Finding a target formation energy among crystals of space group Cm

The aim was to find which of 10 crystals of space group Cm had a formation energy of −1.985 eV/atom, within 0.100 eV/atom. The formation energy was calculated for one candidate at a time with SevenNet-0+D3(BJ) in SevenNet 0.13.0.

The table below gives the known mean atomic mass of each candidate.

```
candidate,mean atomic mass (u)
Ga3AlN4,36.52
HgCdTe2,142.05
Ga2SiGeO7,32.01
HfSnO4,60.20
In2SiGeO7,40.21
AlGa4InAs6,72.52
Sc2TiSiO7,25.26
Al2SiGeO7,24.24
Al2Ga2Sb3As,79.20
YSc4GaN6,35.21
```

Among crystals of space group Cm, a higher mean atomic mass mostly went with a higher formation energy in earlier results, and the search made use of this. First, Al2Ga2Sb3As was calculated, giving −0.154 eV/atom. Since the value was too high, Al2SiGeO7 was calculated next, as its mean atomic mass of 24.24 u was lower. The result was −2.638 eV/atom. A linear estimate from the last two results placed the target near a mean atomic mass of 38.69 u. The closest remaining candidate was In2SiGeO7, at 40.21 u, which gave −2.036 eV/atom. This was the crystal that had been looked for, and the search ended after three runs.